Using WC in ABINIT, I looked for the biaxial strain in the (111) plane at which the density of BeSe (zinc blende) equals 4.53 g/cm³ to within 0.01 g/cm³. Only the following settings could be computed: -3, -2, -1 and 0 %.

I started at 0 % and got 4.32 g/cm³. So far the value was too low. It is well established that stretching a crystal usually lowers its density, so the next setting to try was -2 %, and it gave 4.46 g/cm³. The linear estimate from the last two runs is about -3.0 %. The nearest setting I can use is -3 %, which gives 4.53 g/cm³. This is within the tolerance, so the search is over.